For FeNi5O6 (C2/m), we want the biaxial strain in the (001) plane at which its mean nearest-neighbour distance equals 2.0994 Å within 0.0007 Å. Runs with PBE in the unnamed code settle this. The settings available for the runs were -1, 0, +1 and +2 %, and no others.

Our first run is at 0 %, and it comes out at 2.0947 Å. The value so far is too low. Since stretching a crystal usually moves its atoms apart, the next setting should lie on the side that corrects this, so we try +1 %, which gives 2.0993 Å. With this result inside the tolerance, we can stop the search.